Finding the biaxial strain in the (001) plane that gives YScSi2O7 (C2) the wanted minimum direct gap

For YScSi2O7 (C2), we look for the biaxial strain in the (001) plane at which the minimum direct gap comes to 4.76 eV, allowing 0.01 eV either way. We use PBE in GPAW for each calculation. The available settings are -1.5, -0.75, 0, +0.75 and +1.5 %, and runs can only be done at these values.

The first run, at 0 %, gives 4.83 eV. Since the value is too high and we do not yet know which way to go, we add a run at -1.5 %, which gives 4.87 eV. Moving in this direction made things worse, so next we try +0.75 %, on the other side, and get 4.76 eV. This result is within the tolerance, and we are done after three runs.